This search looked for a crystal among 11 point defects in crystals that contain selenium whose change in volume per atom was 1.8 % to within 0.1 %. Each candidate was calculated separately with PBE in VASP.

Earlier calculations had already given distance to the site's neighbours for every candidate. These values are listed below.

\begin{tabular}{lrrr}
\hline
candidate & crystal structure & defect & mean distance to neighbours (Å) \\
\hline
KNaSe & Pnma & 25\% Cd & 2.98 \\
ZnCdSeS & Pmm2 & Al-doped, cell of 32 atoms & 2.39 \\
Mg2Cd2Te3Se & Amm2 & P-doped, cell of 32 atoms & 2.55 \\
CdHgTeSe & Pmm2 & 25\% Cl & 3.09 \\
GaAgSe2 & I-42d & 12.5\% Pb & 2.81 \\
Mg4Te2SeS & Pm & Bi-doped, cell of 32 atoms & 2.89 \\
Sr4Se3S & R-3m & I-doped, cell of 32 atoms & 3.29 \\
MgZnSe2 & P6\_3mc & 12.5\% Cu & 2.47 \\
Zn4Te3Se & R3m & Bi-doped, cell of 32 atoms & 2.69 \\
Cd4TeSe3 & Cm & 6.25\% Sb & 2.91 \\
Ga4Ag4TeSeS6 & P1 & 25\% Mg & 2.48 \\
\hline
\end{tabular}

The choice was guided by earlier results for point defects in crystals that contain selenium: in most of them, a larger distance to the site's neighbours came with a larger change in volume per atom.

The first calculation, for P-doped Mg2Cd2Te3Se, gave -0.8 %. The result was below the target, so the next candidate had a larger distance to the site's neighbours. This was CdHgTeSe with 25% Cl (3.09 Å), which gave 1.9 %. Its result lay close enough to the target of 1.8 %, so this was the crystal that was looked for.